Selecting from crystals of space group P-4m2 that contain germanium by their effective electron mass

Using PBEsol in VASP 6.6.1, we calculate the effective electron mass of 13 crystals of space group P-4m2 that contain germanium one at a time until one comes to 0.225 mₑ, within 0.040 mₑ.

The table below gives the band gap for each candidate, as obtained in earlier calculations.

\begin{tabular}{lr}
\hline
candidate & band gap (eV) \\
\hline
Li4Ti2SiGeO10 & 3.5 \\
Cs2Ge2I3Cl3 & 0.3 \\
Ti2NiPtGe2 & 0.3 \\
Zr2HfGeO8 & 1.1 \\
GeSiC2 & 1.4 \\
GePbC2 & 0.4 \\
GeSnC14 & 1.5 \\
Hf2GeSnO8 & 4.0 \\
Zr2Hf4SiGeO16 & 3.8 \\
ZrGeO4 & 1.0 \\
Nb2Co2SiGe & 0.9 \\
Hf4SiGeSn2O16 & 3.2 \\
Zr2Hf2SiGe3O16 & 4.4 \\
\hline
\end{tabular}

To choose the next candidate, we rely on a trend seen in earlier results for crystals of space group P-4m2 that contain germanium: a larger band gap mostly comes with a larger effective electron mass. Starting with Zr2HfGeO8, we get 0.343 mₑ. Too high, so we move to a smaller band gap and try ZrGeO4 (1.0 eV). Its result is 0.257 mₑ. With this result inside the tolerance, the search has found its crystal after two runs.